Among 12 crystals of space group Pmm2, the one sought has a band gap of 2.196 eV, allowing 0.090 eV. Its band gap is obtained candidate by candidate with HSE06@PBE in GPAW. All structures were first relaxed with PBE.

The mean atomic mass of each candidate is already known:

```
candidate    mean atomic mass (u)
Al2GaInAsP3                  50.8
Zr2TeO3                      59.7
Zr2SO3                       43.8
Zr3HfS8                      59.1
Al2Ga2AsP3                   45.2
Al2InP3                      43.6
W3MoO12                      52.5
Cd4TeSe2S                    95.9
Zr2SeO3                      51.6
ZrHfPb2O6                    78.0
CaMgAsI                      66.6
Zn2Cd2TeS3                   72.4
```

Earlier results for crystals of space group Pmm2 show that those with a higher mean atomic mass mostly have a smaller band gap. This guides the choice among the candidates.

The search opens with CaMgAsI, whose band gap comes out as 1.723 eV. The value is below the target. A candidate with a lower mean atomic mass, Zr3HfS8 at 59.1 u, gives 1.945 eV. Linear estimate: a mean atomic mass near 50.6 u. The closest remaining candidate is Al2GaInAsP3, at 50.8 u, with a result of 2.076 eV. With the result too low, Al2Ga2AsP3 is chosen for its lower mean atomic mass of 45.2 u. It returns 2.057 eV. The result for Al2Ga2AsP3 moved away from the target, against the rule of thumb, so the mean atomic mass is not all that counts. Since the result falls short of the target, Al2InP3 follows, its mean atomic mass being lower at 43.6 u. The result is 2.230 eV. The search ends here, since this crystal meets the target of 2.196 eV.